**Finding a crystal with a chosen transverse speed of sound among crystals that contain oxygen**

This search covers 11 crystals that contain oxygen. The target is a transverse speed of sound of 2.151 km/s, within 0.080 km/s, calculated with SevenNet-l3i5 in SevenNet for one candidate at a time. Known values of the mean atomic mass for the candidates are as follows.

```
candidate    structure  mean atomic mass (u)
MgSc3ZnAlO8        R3m                 27.11
Zr3O2             R-3c                 61.13
GeSnO4         P-42_1m                 42.56
CdPbO3             R32                 73.52
Ba3Ti2NbO9       P-3m1                 49.64
KNaNb2O6            R3                 34.39
ZnCdSn2O4       P4/mmm                 59.90
Ca3ZnO4         P4/mmm                 31.20
LaLuAl2O6           R3                 46.38
LiTa2AuO6           R3                 66.18
ZrHfGe2O8           Pm                 45.25
```

For crystals that contain oxygen, previous results indicate that the transverse speed of sound is mostly lower where the mean atomic mass is higher. Candidates are chosen accordingly.

The first candidate is MgSc3ZnAlO8, whose transverse speed of sound comes out as 4.301 km/s. This is too high, so a crystal with a higher mean atomic mass is taken next: Zr3O2, whose mean atomic mass is 61.13 u. It gives 3.034 km/s. Since the result is too high, CdPbO3 is chosen next for its higher mean atomic mass of 73.52 u. The result is 2.091 km/s. This crystal fulfils the requirement. No further candidates are examined.